Screening crystals of space group Imm2 for a prescribed formation energy

Calculations with MACE-MPA-0 in MACE are used to search 12 crystals of space group Imm2 for one with a formation energy of -1.04 eV/atom, within 0.10 eV/atom. Only one candidate is calculated at a time.

For each candidate, the volume per atom has been calculated previously. These values are collected in the table.

```json
[
  {"candidate": "Mg2Cd2SiGeO8", "volume per atom (Å³)": 11.4},
  {"candidate": "AlIn4AsP4", "volume per atom (Å³)": 25.9},
  {"candidate": "CaAl2Ga2", "volume per atom (Å³)": 20.3},
  {"candidate": "VNiPt", "volume per atom (Å³)": 13.2},
  {"candidate": "TaNb3P4", "volume per atom (Å³)": 15.5},
  {"candidate": "Ge5Sn3C2", "volume per atom (Å³)": 21.3},
  {"candidate": "Al3Sb2P", "volume per atom (Å³)": 26.2},
  {"candidate": "MgZnAl2Ga2O8", "volume per atom (Å³)": 10.3},
  {"candidate": "La3Sc", "volume per atom (Å³)": 33.8},
  {"candidate": "FeCoPt", "volume per atom (Å³)": 13.2},
  {"candidate": "Si2Ge3Sn", "volume per atom (Å³)": 23.8},
  {"candidate": "ZrHfTiO6", "volume per atom (Å³)": 10.6}
]
```

Among crystals of space group Imm2, a larger volume per atom has mostly been found to go with a higher formation energy. The choice of candidates is guided accordingly.

For Al3Sb2P, taken first, the formation energy comes out as -0.28 eV/atom. A value above the target calls for a crystal with a smaller volume per atom. The choice falls on CaAl2Ga2 (20.3 Å³), which yields -0.30 eV/atom. Since the result exceeds the target, the next candidate should have a smaller volume per atom. TaNb3P4 is chosen (15.5 Å³), and -0.97 eV/atom is obtained. This result is within the tolerance of the target, so the search among the crystals is complete.